Which of 10 crystals that contain chromium reaches a density of 10.5 g/cm³, within 0.2 g/cm³? Each candidate is calculated in turn with LDA in VASP.

The table gives the known mean atomic mass of each candidate.

\begin{tabular}{lrr}
\hline
candidate & structure & mean atomic mass (u) \\
\hline
CrAl2Fe & P4/mmm & 40.5 \\
CrAuO2 & C2/m & 70.2 \\
Ba4Cr2WMoO12 & I4/mmm & 56.3 \\
Cr3MoO12 & Cmmm & 27.7 \\
Ti2MnCr & Heusler & 50.7 \\
TiVCrN3 & P3m1 & 32.1 \\
CrNiAs & P-62m & 61.9 \\
ZnCr4CuSe8 & F-43m & 69.2 \\
ZrCrN2 & R-3m & 42.8 \\
CrWB2 & Amm2 & 64.4 \\
\hline
\end{tabular}

In crystals that contain chromium, as earlier results show, the density mostly rises with the mean atomic mass, being higher where the mean atomic mass is higher, and the choice follows this.

The calculation for Ti2MnCr, taken first, yields 6.7 g/cm³.

This result is too low, so a crystal with a higher mean atomic mass is taken next: CrAuO2, with a mean atomic mass of 70.2 u. It gives 10.5 g/cm³.

With this value inside the tolerance, the search is complete after two runs.